Which of the crystals that contain boron reaches the wanted minimum direct gap

The aim here is to find which of 9 crystals that contain boron has a minimum direct gap of 0.846 eV within 0.080 eV, calculating the minimum direct gap with LDA in GPAW 26.7.0 for one candidate at a time. Each structure entered these calculations after a prior relaxation with PBE+D3(BJ). For every candidate, the table below gives the mean atomic mass, which was known beforehand.

```
candidate  structure  mean atomic mass (u)
AlB3N4          Pmm2                    14
AlGaBN3       P6_3mc                    25
AlB5N6         P-62m                    14
AlGaB2N4       P-6m2                    22
AlB3As4         Imm2                    45
B4PN3          P-6m2                    15
AlB7N8         P-6m2                    13
GaB3P2N2        Imm2                    24
AlGa3B2N6      P-6m2                    28
```

The choice of candidates was guided by a trend seen earlier for crystals that contain boron: where the mean atomic mass is higher, the minimum direct gap is mostly smaller. The first calculation, for AlB7N8, gives a minimum direct gap of 2.625 eV. The value is too high, which points to a crystal with a higher mean atomic mass, and AlGaBN3, whose mean atomic mass is 25 u, yields 1.850 eV. To bring the value down, the search moves to a higher mean atomic mass and takes AlGa3B2N6 (28 u), which gives 1.796 eV. Being too high, the result leads to AlB3As4, a candidate with a higher mean atomic mass of 45 u. Its calculation gives 0.712 eV. After four runs, the search closes without finding the crystal. The rule that guided it, applied to the values obtained, calls for a mean atomic mass from 28 u to 45 u, but no remaining candidate has a mean atomic mass in that range. The closest value came from AlB3As4, which gave 0.712 eV.